The goal is the strain along [1-100] under uniaxial stress at which WSe2 (P6_3/mmc) has a density of 10.113 g/cm³, to within 0.010 g/cm³. Runs use GFN1-xTB in tblite. The calculations can be run at -1, 0, +1 and +2 % and at no other settings.

The search begins at 0 %, with a result of 10.036 g/cm³. Stretching a crystal usually lowers its density. With the value so far too low, the search continues at -1 %, which yields 10.113 g/cm³. This matches the target of 10.113 g/cm³ within tolerance. The search stops after two runs.